Tuning the lattice parameter a of TiCrP (P-62m) by pressure

For TiCrP (P-62m), we seek the pressure giving a lattice parameter a of 6.31 Å, with a tolerance of 0.01 Å, from PET-MAD-S 1.6 calculations carried out in UPET. Calculations are available only at 0, 5, 10, 15 and 20 GPa.

A first run at 5 GPa returns 6.34 Å. It is known that pressure usually shortens the lattice parameters. As the result was too high, the search moved to 15 GPa and obtained 6.25 Å. The linear estimate from the last two runs places the target near 8.3 GPa. We run at 10 GPa, the closest available setting, and obtain 6.29 Å. The search ends unsuccessfully: 5 GPa and 10 GPa are neighbours whose results enclose 6.31 Å, yet both miss the tolerance. Interpolating linearly gives about 8.0 GPa. Of the two, 10 GPa is closer, at 6.29 Å.